At what biaxial strain in its plane does the minimum direct gap of MoS2 (single layer) reach 2.02 eV, within 0.02 eV? We answer this with revPBE calculations in ABINIT. Before the calculations, the structures were relaxed using PBEsol. We can carry out calculations at -1.6, -0.8, 0, +0.8 and +1.6 %, and at no other settings.

The run at 0 % comes out at 1.81 eV. The value is below the target. With only one point the direction is unclear, so a second run at +1.6 % was made, giving 1.63 eV.

A straight line through the last two runs reaches the target at about -1.87 %. The nearest available setting is -1.6 %, which gives 2.01 eV. This is close enough to 2.02 eV, and the search ends after three runs.